For AlAuAsBr (Cc), we look for the thickness of a film with (010) faces at which the minimum direct gap equals 2.015 eV within a tolerance of 0.008 eV. The answer is found by running r2SCAN+D4 calculations in the unnamed plane-wave code at several settings. The crystal structures used here had already been relaxed with PBEsol before these calculations were run. Runs can be carried out at 9.1, 13.7, 18.2 and 22.8 Å and at no other settings.

The initial run is made at 22.8 Å and gives 1.953 eV.
The search began at one end of the settings, where the result turned out too low. Only one direction was left open after that, and the following run, at 13.7 Å, gave 2.090 eV.
The target now lies between the results at 13.7 Å and 22.8 Å, so the next run is at 18.2 Å, between the two, and gives 2.020 eV.
The run at 18.2 Å gives 2.020 eV, which meets the target of 2.015 eV. In all, three runs were needed.

The runs described above are summarised in the table that follows, listed in the order in which they were run.

| thickness (Å) | minimum direct gap (eV) |
|---|---|
| 22.8 | 1.953 |
| 13.7 | 2.090 |
| 18.2 | 2.020 |